**Screening of crystals of space group R-3 for a target density**

One of 12 crystals of space group R-3 is to be identified whose density comes to 6.63 g/cm³, within 0.10 g/cm³. The candidates are calculated in turn with PBE in VASP.

For all candidates the mean atomic mass is available in advance. It is listed below.

```
candidate,mean atomic mass (u)
La2ZnNiO6,50
LiNbO3,30
YAlO3,33
In2O3,56
CdCuC2O6,30
NaNbO3,33
Tl6SeO6,108
La2ZrPbO6,67
In7CCl12,62
Sr2LaFeO6,47
KNbO3,36
Na2Ca6BiSbO12,37
```

In earlier results for crystals of space group R-3, the mean atomic mass and the density mostly rise together, a higher mean atomic mass corresponding to a higher density. This trend directs the search.

1. The first calculation, for Sr2LaFeO6, yields a density of 5.43 g/cm³.
2. Too low a result calls for a higher mean atomic mass. The candidate La2ZrPbO6, at 67 u, gives 6.65 g/cm³.

With this result the search among the crystals is complete, after two runs.